The task is to find, among 11 crystals of space group C2/c, one whose band gap equals 1.72 eV to within 0.10 eV. Candidates are calculated one after another with PBE+D3(BJ), using GPAW. All structures entered the calculations already relaxed, the relaxation having been done with PBEsol.

For each candidate, the mean atomic mass is available in advance, as shown here.

| candidate | mean atomic mass (u) |
|---|---|
| AgS | 70.0 |
| Mg3Al2N4 | 20.3 |
| Na3Bi2 | 97.4 |
| KAgSiO3 | 37.2 |
| BiSbO4 | 65.8 |
| AgSe | 93.4 |
| SiO2 | 20.0 |
| NaSi | 25.5 |
| KAgGeO3 | 44.6 |
| SbO2 | 51.3 |
| LiSbS2 | 48.2 |

The choice of candidates is guided by a trend seen in earlier results for crystals of space group C2/c, in which a higher mean atomic mass is mostly accompanied by a smaller band gap. Beginning with Mg3Al2N4, the band gap is found to be 2.83 eV. With the value above the target, KAgGeO3 is chosen for its higher mean atomic mass of 44.6 u. Its result is 0.94 eV. The target should lie near a mean atomic mass of 34.6 u, by a straight line through the last two results. KAgSiO3 has 37.2 u, the nearest value left. The calculation gives 1.65 eV. This crystal fulfils the requirement, and no further candidates need to be examined.